The task is to find, among 9 crystals that contain copper, one whose mean nearest-neighbour distance is 2.44 Å within 0.01 Å. Calculations use PBEsol in VASP 6.6.1, one crystal at a time. The candidates and their known mean atomic masses:

| candidate | structure | mean atomic mass (u) |
|---|---|---|
| GaCuSeS | Cc | 61 |
| Mg3Cu8Pd | P-4m2 | 57 |
| Cu4AgRh | R-3m | 77 |
| CoCuPdSn | P3m1 | 87 |
| AlCu4Si | P-6m2 | 52 |
| In2CuSbS2 | I-4m2 | 80 |
| Ni4Cu5Pt | P4/mmm | 75 |
| Cu2Ir | P-3m1 | 106 |
| Ba3SrCu4O8 | Cm | 55 |

Guide for crystals that contain copper, from earlier results: a higher mean atomic mass mostly comes with a larger mean nearest-neighbour distance.

The first candidate is Cu4AgRh. Its mean nearest-neighbour distance comes out at 2.47 Å.

Too high, so next is Ni4Cu5Pt, with its lower mean atomic mass (75 u). It comes out at 2.44 Å.

The match to 2.44 Å identifies this crystal as the one sought. Two runs were made in all.